The task is to find a crystal with an elastic constant C11 of 59 GPa, within 5 GPa, among 14 crystals of space group P3m1. Each candidate is calculated separately with PET-OMat-S+D3(BJ) in UPET 0.3.1.

The table below lists the mean nearest-neighbour distance of each candidate, as known from earlier calculations.

```
candidate	mean nearest-neighbour distance (Å)
Cd2SeS	2.5802
Al4TeSeS2	2.4379
Al2GaSbP2	2.4042
Al8Te4Se3S	2.5356
AlGaPN	2.0638
GaIn5As5P	2.5756
Si7SnC8	1.8925
Hg2TeS	2.6330
Hf2SeS3	2.5592
Cd2HgTe3	2.8281
Zn2BeSeS2	2.2590
Zn2HgTe3	2.6679
Ge2Sn2SeS7	2.5179
Ga4Te3S	2.5258
```

Among crystals of space group P3m1, a larger mean nearest-neighbour distance has in earlier results mostly gone together with a lower elastic constant C11. The search draws on this tendency.

We begin with Hf2SeS3, which gives 135 GPa. The value lies above the target. A larger mean nearest-neighbour distance is called for, and Cd2HgTe3, at 2.8281 Å, gives 58 GPa. This value is close enough to the target of 59 GPa. The search among the crystals ends here.